Among 9 crystals that contain hafnium, we look for one with a longitudinal speed of sound of 6.934 km/s, to within 0.050 km/s. Each candidate is calculated in turn with SevenNet-0, using SevenNet.

The following table lists the volume per atom for each candidate, taken from earlier calculations.

```
candidate           volume per atom (Å³)
ZrHf2N2 (R3m)                     14.213
BaSrHfNbO6 (Pmmm)                 14.264
Hf3Pd2Si3 (Cmcm)                  16.764
ZrHfC2O8 (I-4m2)                   9.710
HfN (WC type)                     11.985
HfRhSi (P-62m)                    15.896
SrHf2PbO6 (P4/mmm)                14.272
HfV3CN3 (P4mm)                     9.810
Zr4HfC2O3 (R-3m)                  12.665
```

In earlier results for crystals that contain hafnium, the volume per atom and the longitudinal speed of sound mostly move in opposite directions: a larger volume per atom tends to come with a lower longitudinal speed of sound. This informs which candidate we take.

The search begins with SrHf2PbO6, whose longitudinal speed of sound turns out to be 5.709 km/s. That is too low, so we turn to a crystal with a smaller volume per atom: HfV3CN3, whose volume per atom is 9.810 Å³. It gives 6.000 km/s. Since the value is too low, we pick a candidate with a smaller volume per atom. That is ZrHfC2O8, at 9.710 Å³, which yields 6.938 km/s. That matches the target of 6.934 km/s, so this crystal is the one sought.